Among 9 crystals that contain phosphorus, one with a band gap of 1.3 eV, within 0.2 eV, was sought. Candidates were calculated one after another with LDA in ABINIT 10.8.3.

The candidates and their known mean atomic masses are listed below.

```
candidate  structure  mean atomic mass (u)
Al2GaInP4         Pm                 45.30
AlInP2         P-4m2                 50.94
Mo3P2C           R32                 60.30
V6PN2           P312                 40.52
GaInAsP          R3m                 72.61
BPO4             I-4                 17.63
GaPO4         C222_1                 27.45
PdAsP             Cc                 70.77
BiPO4         I4_1/a                 50.66
```

The choice of candidates followed a trend seen in earlier results for crystals that contain phosphorus: where the mean atomic mass was higher, the band gap was mostly smaller.

1. The search began with BiPO4, which gave 3.8 eV.
2. The result lay above the target. The next candidate, PdAsP, had a higher mean atomic mass (70.77 u) and gave 0.5 eV.
3. A straight line through the last two results put the target at a mean atomic mass of about 65.89 u. Of the remaining candidates, Mo3P2C came nearest (60.30 u) and gave 0.0 eV.
4. The result for Mo3P2C moved away from the target, against the rule of thumb, so the mean atomic mass was not all that counted. The search continued. Since the value fell short of the target, AlInP2 was chosen for its lower mean atomic mass of 50.94 u. Its result was 1.5 eV.

With this result inside the tolerance, the crystal was identified and no further candidates were examined. The search used four runs.